Target: a surface energy of 1.49 J/m² ± 0.01 J/m² for TaSiC2 (P6_3mc). Setting varied: thickness of a film with (10-10) faces. Method: PBE, run in VASP 6.6.1. Only the settings 5.6, 8.3, 11.1 and 13.9 Å are available for runs.

First run: 5.6 Å, giving 1.64 J/m².

The value from the first run, taken at an end of the range, is too high. This leaves the settings on one side only, and 11.1 Å comes next, giving 1.51 J/m².

The change was in the right direction but too small, so the next run is further on, at 13.9 Å. It gives 1.49 J/m².

This lies within the tolerance of the target, so no further run is needed. Total: three runs.